**Finding a lattice parameter c match among crystals of space group Pmmm that contain oxygen**

Target: lattice parameter c of 6.81 Å, tolerance 0.04 Å, among 9 crystals of space group Pmmm that contain oxygen. Lattice parameter c is computed per candidate, using PW91 in SIESTA. Known mean atomic mass for each candidate:

| candidate | mean atomic mass (u) |
|---|---|
| Hf3GeO8 | 61.3 |
| Ti3GeO8 | 28.7 |
| Ta3WO8 | 71.2 |
| BaSrZrHfO6 | 59.1 |
| Ti2VWO8 | 38.2 |
| GeSn3O8 | 46.4 |
| Si3GeO8 | 23.7 |
| V3WO8 | 38.7 |
| Nb3WO8 | 49.2 |

Earlier results on crystals of space group Pmmm that contain oxygen show a trend: where mean atomic mass is higher, lattice parameter c is mostly larger. Candidates are chosen with this in mind.

The first crystal calculated is BaSrZrHfO6, with a lattice parameter c of 5.92 Å. Result too low. Next candidate Ta3WO8, mean atomic mass 71.2 u, higher than before. Result 7.05 Å. Result too high. Next candidate Hf3GeO8, mean atomic mass 61.3 u, lower than before. Result 6.82 Å. That matches the target of 6.81 Å, so this crystal is the answer. Search closed after three runs.